The aim is to find the biaxial strain in the (001) plane at which the minimum optical phonon frequency of NaVO2 (R-3m) reaches 185.40 cm⁻¹, to within 0.70 cm⁻¹. The minimum optical phonon frequency is calculated with PBEsol in VASP. Calculations are available only at the following settings: -1.5, 0, +1.5 and +3 %.

The first setting tried is 0 %, and the value there is 189.43 cm⁻¹. The value is too high. As a single run gives no direction, a second is made at +1.5 %, giving 185.17 cm⁻¹. This value is acceptable, being within the tolerance, and the search concludes with two runs in all.